# Finding a crystal with a given band gap among crystals of four elements

The search covers 10 crystals of four elements. Sought: a band gap of 0.52 eV within 0.04 eV, calculated with LDA in VASP, one candidate per run. Known in advance for all candidates: the mean atomic mass.

| candidate | mean atomic mass (u) |
|---|---|
| TaMnAlPt (F-43m) | 114.49 |
| Al3InSb2As2 (Fmm2) | 73.64 |
| Y2Al3GaN6 (P3m1) | 34.38 |
| Mg3Cd5Te6Se2 (R3m) | 97.41 |
| BaGeCO (P3m1) | 59.49 |
| Sc6GaInN8 (Immm) | 35.40 |
| MgZn4SeS4 (R3m) | 49.30 |
| BePbTeS (R3m) | 93.97 |
| Si2Ge2SnPb (Cm) | 87.89 |
| Sc2Al2InN5 (C2/m) | 32.87 |

For crystals of four elements, mean atomic mass and band gap have mostly moved in opposite directions in earlier results: a higher mean atomic mass, a smaller band gap. Candidates are picked accordingly.

1. The first candidate, Sc6GaInN8, gives 0.46 eV.
2. Since the value is below the target, Sc2Al2InN5 follows, with its lower mean atomic mass of 32.87 u. It gives 1.07 eV.
3. A higher mean atomic mass should lower the result. Candidate Y2Al3GaN6 (34.38 u) gives 0.51 eV.

This crystal is the one sought. Search complete.